Our aim is a crystal with a formation energy of −1.8627 eV/atom, within 0.0800 eV/atom, among 11 crystals that contain bismuth. We calculate candidates one after the other with PBEsol in Quantum ESPRESSO 7.5. For each candidate, the mean nearest-neighbour distance is already known from earlier calculations:

| candidate | mean nearest-neighbour distance (Å) |
|---|---|
| TaBiO4 (I4_1/amd) | 1.932 |
| Na2NbBiO6 (R-3) | 2.058 |
| ScBiN2 (C2/m) | 2.261 |
| TlBiBr4 (Cmmm) | 2.903 |
| Mg3BiH3 (Pm-3m) | 2.644 |
| ScInBiN3 (I4mm) | 2.254 |
| CaBi2 (Cmcm) | 3.252 |
| Ru4BiP (P4mm) | 2.383 |
| InBiO3 (C2/m) | 2.170 |
| Bi2SeO2 (I4/mmm) | 2.506 |
| BaBi3 (Cu3Au type) | 3.585 |

Among crystals that contain bismuth, a larger mean nearest-neighbour distance mostly goes with a higher formation energy, according to earlier results. The search uses this to pick candidates.

The search begins with Mg3BiH3. Its formation energy is 0.3332 eV/atom.

The result is too high, so we move to a crystal with a smaller mean nearest-neighbour distance: TaBiO4, with 1.932 Å. It gives −2.1342 eV/atom.

The linear estimate through the last two points is a mean nearest-neighbour distance of 2.010 Å. The nearest candidate still open is Na2NbBiO6, with 2.058 Å. The result is −1.8211 eV/atom.

This crystal meets the criterion, and the search closes.